### The density of PbTiO3 (P4mm) as a function of biaxial strain in the (001) plane

At what biaxial strain in the (001) plane is the density of PbTiO3 (P4mm) equal to 7.93 g/cm³, within 0.01 g/cm³? We settle this with PBEsol calculations in Quantum ESPRESSO 7.5. In this set of calculations, runs are possible at -2, -1, 0 and +1 % and nowhere in between.

The first run, at +1 %, gives 7.99 g/cm³.

We started at the edge of the range and landed too high. From here the search can only go one way, so we try -1 %. This gives 7.81 g/cm³.

From a linear estimate, the target should lie near +0.3 %. The closest setting available is 0 %, giving 7.93 g/cm³.

That meets the target, so we stop after three runs.